For TaAlO4 (C2/c), the question is which biaxial strain in the (001) plane yields a minimum direct gap of 3.307 eV, within 0.007 eV. The answer is sought through PBEsol calculations performed with GPAW. Only the settings 0, +0.75, +1.5 and +2.25 % are accessible to the calculations.

The run at 0 % returns 3.286 eV. An extreme setting was used for the first run, and the resulting value fell short of the target. The remaining settings all lie on one side of it. Of these, +0.75 % came next and gave 3.322 eV. Although the target of 3.307 eV lies between the results for the neighbouring settings 0 % and +0.75 %, neither is within the tolerance. The closest result belongs to +0.75 %, namely 3.322 eV. By linear interpolation, the target would be reached at approximately +0.44 %.